# Tuning the mean nearest-neighbour distance of Si (diamond) through the strain along [110] under uniaxial stress

To find the strain along [110] under uniaxial stress at which Si (diamond) attains a mean nearest-neighbour distance of 2.3342 Å, within 0.0010 Å, we performed a series of PBEsol calculations with VASP. Since runs are possible only at -2.4, -1.2, 0, +1.2 and +2.4 %, the answer is restricted to these values.

At 0 %, the initial run gives 2.3535 Å.

It is known that stretching a crystal usually moves its atoms apart. As the current result was too high, this pointed to -2.4 % as the next setting, and the run there gave 2.3345 Å.

This value lies within the tolerance, so the search was complete after two runs.